Selecting from crystals of space group I4/mmm that contain aluminium by their elastic constants C11

This section searches 15 crystals of space group I4/mmm that contain aluminium for a crystal with an elastic constant C11 of 214 GPa, to within 10 GPa. Each candidate in turn is calculated in UPET with PET-MAD-S 1.6.

As a starting point, the formation energy of each candidate is taken from earlier calculations and shown in the table.

```
candidate   formation energy (eV/atom)
ScAl8Cu4                         -0.30
NbAl3                            -0.47
Al2InN3                          -0.76
Sc2AlN3                          -1.87
LaAl8Cu4                         -0.33
Ti2Al12WMo                       -0.36
YSc2AlN4                         -1.81
Al3Mo2                           -0.12
Al4CuW                           -0.11
Al4CuMo                          -0.14
Al3Mo                            -0.32
TaAl3                            -0.38
Ti2AlCu                          -0.27
TiAl3                            -0.44
V2Al                             -0.20
```

Earlier results for crystals of space group I4/mmm that contain aluminium show that those with a higher formation energy mostly have a lower elastic constant C11. This trend guides the choice of candidates.

The first candidate is Al3Mo, whose elastic constant C11 comes out at 158 GPa. Since the value falls short of the target, the search moves to NbAl3, whose formation energy of -0.47 eV/atom is lower. Its result is 217 GPa. With this result inside the tolerance, the search among the crystals stops here.